Selecting among crystals of space group R-3m by volume per atom

Among 12 crystals of space group R-3m, we want the one whose volume per atom lies within 0.8 Å³ of 12.8 Å³. We calculate the volume per atom for one candidate at a time with PET-OMat-S+D3(BJ), using UPET 0.3.1. The table below gives the known mean atomic mass of each candidate.

| candidate | mean atomic mass (u) |
|---|---|
| MgZnSe2 | 62 |
| CdCl2 | 61 |
| Zn3CdCl8 | 49 |
| NaNbN2 | 36 |
| Sb2Te3 | 125 |
| ZnCl2 | 45 |
| RbKCl2 | 49 |
| B6O | 12 |
| LiSbS2 | 48 |
| Y2Sc3N5 | 38 |
| CdBr2 | 91 |
| Bi2TeSe2 | 141 |

For crystals of space group R-3m, previous results indicate that the volume per atom mostly rises with the mean atomic mass: a higher mean atomic mass tends to mean a larger volume per atom. The choice of candidate follows this trend. The first candidate is CdCl2, and its volume per atom comes out at 25.2 Å³. Too high. We move to a crystal with a lower mean atomic mass, namely B6O (12 u), which gives 7.3 Å³. According to a straight line through the two most recent results, the target corresponds to a mean atomic mass of about 27 u. The candidate closest to this value is NaNbN2, with 36 u, and it produces 11.8 Å³. A straight line through the last two results suggests a mean atomic mass near 41 u. Y2Sc3N5, at 38 u, is the nearest remaining candidate and yields 12.5 Å³. This crystal meets the target of 12.8 Å³ within the tolerance, so it is the one we were looking for, found after four runs.